Which of 11 films with (11-20) faces has an ionisation energy of 6.636 eV, within 0.100 eV? We calculated the ionisation energy with HSE06 in VASP, one candidate at a time. For each candidate, the band gap is already available from earlier calculations and is given in the table below.

| candidate | crystal structure | film | band gap (eV) |
|---|---|---|---|
| ZnTe(11-20) | P6_422 | 11.4 Å | 1.2 |
| CsIBr2(11-20) | R-3m | 9.6 Å | 2.9 |
| AlCdAsSe(11-20) | R3m | 4.1 Å | 3.0 |
| In2S3(11-20) | R-3c | 9.9 Å | 1.5 |
| RbGaSbH(11-20) | P3m1 | 10.9 Å | 2.0 |
| Sr2ScBiO6(11-20) | R-3 | 11.6 Å | 2.9 |
| SrGeTeO6(11-20) | P312 | 10.2 Å | 3.7 |
| Zn2Cd3Te3S2(11-20) | R3m | 8.5 Å | 2.4 |
| Zn3HgS4(11-20) | P3m1 | 9.6 Å | 2.7 |
| Mg3N2(11-20) | R-3c | 10.8 Å | 1.4 |
| KZnP(11-20) | P6_3/mmc | 6.1 Å | 1.8 |

Earlier results for films with (11-20) faces show that those with a larger band gap mostly have a higher ionisation energy. This trend was used to guide the choice among the candidates. For Zn2Cd3Te3S2(11-20), the first candidate, the calculation yields 5.955 eV. The value lies below the target. The next candidate, Zn3HgS4(11-20), has a larger band gap of 2.7 eV and gives 6.471 eV. Since the result is too low, CsIBr2(11-20), whose band gap is larger at 2.9 eV, was calculated next, giving 6.575 eV. The result for CsIBr2(11-20), 6.575 eV, lies within the tolerance, and the search ends after three runs.